### Matching a wanted maximum zone-centre phonon frequency without LO shift within crystals that contain chromium

Question: which of 15 crystals that contain chromium has a maximum zone-centre phonon frequency without LO shift of 321.60 cm⁻¹, within 20.00 cm⁻¹? The maximum zone-centre phonon frequency without LO shift is calculated one candidate at a time with PET-OMat-S in UPET.

Earlier calculations give the bulk modulus of each candidate:

```
candidate  structure  bulk modulus (GPa)
NbCr2WN2        P4mm              301.67
Cr3Mo3Pb2        R32              117.03
Sr2CrCuO4     P4/mmm              104.74
TiCrMo2B4       Amm2              259.06
CrAlInCu        P4mm               97.03
TiCrMoN3        P3m1              253.37
TiCr3O6           R3              165.51
Cr2CdS4       spinel               77.38
CrWSi4          Cmmm              206.94
NbCr4N5         Immm              219.75
HfCrN2          P3m1              130.92
MnCrSbP         P3m1               55.94
Cr2WN3         P-6m2              223.97
Cr2WB3          Amm2              287.31
CrFeBP        Pmn2_1              225.11
```

Earlier results for crystals that contain chromium show that those with a higher bulk modulus mostly have a higher maximum zone-centre phonon frequency without LO shift. This guides the choice of the next candidate.

Run 1, TiCrMo2B4: 785.40 cm⁻¹. Above target. Next is MnCrSbP, with a lower bulk modulus of 55.94 GPa: 315.13 cm⁻¹. The result is close enough to 321.60 cm⁻¹, and the search ends with this crystal.